Target mean nearest-neighbour distance: 2.6351 Å, within 0.0100 Å. Candidates: 10 crystals that contain arsenic. Calculated one by one, PET-OMat-S, UPET 0.3.1. Candidates and their mean atomic mass, known in advance:

| candidate | structure | mean atomic mass (u) |
|---|---|---|
| Al7SbAs3P3 | P1 | 44.9 |
| Al4GaInAs6 | P3m1 | 61.8 |
| Ga2InAs2P | I-4m2 | 72.5 |
| Al3AsP2 | Cmc2_1 | 36.3 |
| TiAlIn4As5P | Cm | 78.3 |
| Mg2ZnAs2 | P3m1 | 52.8 |
| MnPtAs | half-Heusler | 108.3 |
| AlIn5As6 | Pmm2 | 87.6 |
| AlGaAsP3 | P3m1 | 44.1 |
| Mg4ZnCdAs4 | P-4m2 | 57.5 |

For crystals that contain arsenic, a higher mean atomic mass mostly goes with a larger mean nearest-neighbour distance. That is from earlier results. We use it to pick the next candidate.

1. First calculation, Mg4ZnCdAs4: 2.6670 Å.
2. Over target, so lower mean atomic mass next. Candidate Mg2ZnAs2, mean atomic mass 52.8 u. Result: 2.6380 Å.

This crystal is the one we wanted. Search done after two runs.